The question was which of 11 crystals that contain antimony had a band gap of 0.52 eV, within 0.09 eV. The band gap was calculated for one candidate at a time with r2SCAN in GPAW 26.7.0. The mean atomic mass was already known for each candidate and is listed below.

```
candidate           mean atomic mass (u)
AlIn2Sb2As (F222)                     96
K2AgSbF6 (Fm-3m)                      42
Al4SbAs3 (Pmm2)                       57
HfSb (CsCl type)                     150
AlGa5Sb6 (P3m1)                       92
Ba2BiSbO6 (C2/m)                      70
Ga3BSbAs3 (Cm)                        71
BiSbTe3 (R3m)                        143
CuSbS2 (P3m1)                         62
Al4GaSb4As (Cm)                       74
Al3GaSb2As2 (P3m1)                    68
```

For crystals that contain antimony, earlier results indicated that the band gap was mostly smaller where the mean atomic mass was higher. This rule guided the search. The first candidate was Al4GaSb4As, whose band gap came out as 1.15 eV. To bring the value down, AlIn2Sb2As was calculated next, its mean atomic mass being 96 u and thus higher. The result was 0.00 eV. Taking a linear estimate through the two latest results, the target corresponded to a mean atomic mass of about 86 u. AlGa5Sb6 came nearest with 92 u and gave 0.54 eV. The crystal therefore met the requirement, and the search stopped here.